For Zr2Hf2C3N (R-3m), the strain normal to the plane is to reach 0.3 %, within 0.1 %. The biaxial strain in the (0001) plane needed for this is found with PET-OMat-S calculations in UPET. The available runs are limited to -1, -0.5, +0.5 and +1 %.

Starting at +0.5 %, the value is −0.3 %.

The next run uses −0.5 % and gives 0.3 %. This choice follows from the last result, which was too low, and from the fact that a crystal that is stretched in a plane usually gets thinner across it.

This lies close enough to the target of 0.3 %. The search stops after two runs.